A crystal with a minimum direct gap of 3.19 eV, to within 0.10 eV, is to be found among 13 crystals that contain phosphorus. Each candidate is calculated in turn with PW91 in FLEUR MaX-R8.1. The crystal structures had been relaxed with PBEsol before these calculations. The following table gives the known mean atomic mass of each candidate.

| candidate | structure | mean atomic mass (u) |
|---|---|---|
| ZnSnP2 | I-42d | 61.51 |
| BP | zinc blende | 20.89 |
| InP | zinc blende | 72.90 |
| Mg3AsP | Pmm2 | 35.76 |
| GaP | zinc blende | 50.35 |
| Ga3As2P | Imm2 | 65.00 |
| AlGa3As2P2 | Cm | 55.99 |
| AlInAsP | Pmm2 | 61.92 |
| BPO4 | I-4 | 17.63 |
| LiZnP | half-Heusler | 34.43 |
| GaP | wurtzite | 50.35 |
| Al3As2P | Imm2 | 43.63 |
| GaInP2 | P-4m2 | 61.62 |

A trend known from earlier results for crystals that contain phosphorus was used: a higher mean atomic mass mostly goes with a smaller minimum direct gap.

First, GaInP2 is calculated, giving a minimum direct gap of 0.95 eV.

With the result too low, Al3As2P is taken next, as its mean atomic mass of 43.63 u is lower. It gives 1.60 eV.

The last value lies below the target. Moving to a lower mean atomic mass, LiZnP (34.43 u) is calculated, and 1.73 eV is obtained.

A crystal with a lower mean atomic mass is required, as the last value is too low. BP, whose mean atomic mass is 20.89 u, yields 3.46 eV.

For the mean atomic mass, the data obtained so far and the rule guiding the search place the wanted crystal between 20.89 u and 34.43 u. No untried candidate is found in this range, and the search is therefore closed without a match. Across four runs, the result nearest to 3.19 eV was recorded for BP, at 3.46 eV.